Using PBEsol in VASP 6.6.1, we went through 12 crystals that contain selenium one candidate at a time, looking for one with a density of 4.5 g/cm³, within 0.2 g/cm³. We start from the mean atomic mass, known in advance for all candidates:

| candidate | structure | mean atomic mass (u) |
|---|---|---|
| Mg2TeSe | P3m1 | 63.80 |
| Ga2BiSe4 | P4/nnc | 94.90 |
| Hg5Se2S3 | Cm | 125.71 |
| TiSn3Se2S6 | C2 | 62.86 |
| CaIn2Se4 | I-4 | 83.66 |
| ZnCd2HgSe4 | P-4m2 | 100.83 |
| K2Ag2TeSe | P4mm | 83.42 |
| NaSbTeSe | P3m1 | 87.83 |
| Mg2ZnCdSe4 | R-3m | 67.79 |
| KNaSe | half-Heusler | 47.02 |
| Sn3PbTeSe2S | Pmmm | 110.12 |
| Li2Se | Pn-3m | 30.95 |

Earlier results for crystals that contain selenium show that those with a higher mean atomic mass mostly have a higher density, and we use this to guide the choice among them. First in line is KNaSe. Its density is 2.5 g/cm³. This is too low, so we turn to a crystal with a higher mean atomic mass: K2Ag2TeSe, whose mean atomic mass is 83.42 u. It gives 5.1 g/cm³. A linear estimate from the two latest results points to a mean atomic mass around 75.02 u, and Mg2ZnCdSe4 (67.79 u) is the nearest candidate still left. It gives 5.5 g/cm³. The rule of thumb fails for Mg2ZnCdSe4, whose result moved away from the target. The mean atomic mass is clearly not all that counts, but we keep going. Being above the target, this calls for a candidate with a lower mean atomic mass. TiSn3Se2S6, at 62.86 u, gives 4.5 g/cm³. This is close enough to 4.5 g/cm³ to satisfy the tolerance, and we take this crystal as the result.